The mean nearest-neighbour distance of ZrHfNbN3 (Imm2) depends on the biaxial strain in the (001) plane, and rev-vdW-DF2 runs in CP2K are used to find where it reaches 2.2394 Å, within 0.0020 Å. The workflow accepts -0.8, 0, +0.8 and +1.6 % as settings and no others.

The first run, at -0.8 %, gives 2.2054 Å.
0 % is chosen next because the value is too low and stretching a crystal usually moves its atoms apart. The calculation returns 2.2171 Å.
The linear estimate from the last two runs is about +1.52 %. The run at +1.6 %, the closest available setting, gives 2.2401 Å.
The target of 2.2394 Å is met within the tolerance after three runs.